Which of 9 crystals of space group P4/nmm that contain oxygen has a volume per atom of 20.4 Å³, within 0.3 Å³? We calculate the volume per atom with PBE in the unnamed plane-wave code, one candidate at a time.

Already known for each candidate is the mean atomic mass, listed here:

| candidate | mean atomic mass (u) |
|---|---|
| GdSeO | 84 |
| CdO3 | 40 |
| CO2 | 15 |
| Mg2O | 22 |
| SrO | 52 |
| CO | 14 |
| AlO | 21 |
| Sn2PbO3 | 82 |
| La2O | 98 |

For crystals of space group P4/nmm that contain oxygen, earlier results link a higher mean atomic mass to a larger volume per atom in most cases. The search uses this to pick candidates. The search begins with Mg2O, whose volume per atom is 13.9 Å³. Since the value is too low, we choose SrO, whose mean atomic mass is higher at 52 u. Its result is 18.1 Å³. The value is too low. Next comes Sn2PbO3, with a higher mean atomic mass of 82 u, and it gives 20.4 Å³. That is within the tolerance, so this crystal is the one sought. The search stops here.